We determine the pressure at which the lattice parameter a of MgTiO3 (P4mm) reaches 3.6527 Å to within 0.0030 Å, using PET-OMAD-S calculations performed with UPET. The available runs are restricted to settings of 0, 5, 10 and 15 GPa.

The first run, at 0 GPa, gives 3.6838 Å. The value obtained so far is too high. Since pressure usually shortens the lattice parameters, the next run used 10 GPa, which gave 3.6436 Å. Since the target is bracketed by the runs at 0 GPa and 10 GPa, an intermediate setting, 5 GPa, is chosen. It yields 3.6518 Å. With this result inside the tolerance, the search is complete after three runs in total.